**TaN (NiAs type): finding the thickness of a film with (10-10) faces that gives the wanted mean nearest-neighbour distance**

We calculate the mean nearest-neighbour distance of TaN (NiAs type) with PBEsol in VASP 6.6.1 at several values of the thickness of a film with (10-10) faces, and stop when it reaches 2.1262 Å within 0.0030 Å. We restrict the search to 5, 7.5, 10 and 12.5 Å, since the setup allows runs at these settings only.

At 12.5 Å, the first calculation yields 2.1775 Å. At the outermost setting the first run gives a value that is too high. The remaining candidates all lie on one side, and the next run, with 7.5 Å, gives 2.1573 Å. The last step goes the right way but not far enough, so we continue to 5 Å. It gives 2.1245 Å. That meets the tolerance, and the search for 2.1262 Å ends here.